Using PBEsol in VASP, we look for the share of Zn replaced by Mg that brings the effective hole mass of Zn6TeSe3S2 (Pm) to 0.30 mₑ, within 0.01 mₑ. Runs are available at 0, 16.7, 50, 83.3 and 100 % and at no other setting, so the answer must be one of these.

The first run, at 83.3 %, gives 0.50 mₑ.

The result is above the target. To find the direction, we run at 50 % as well, and obtain 0.42 mₑ.

We fit a straight line to the last two runs and read off about 0 %. The run at 0 %, nearest to that, gives 0.26 mₑ.

A straight line through the last two runs reaches the target at about 12 %. The nearest available setting is 16.7 %, which gives 0.31 mₑ.

This result meets the target within the tolerance, and the search ends.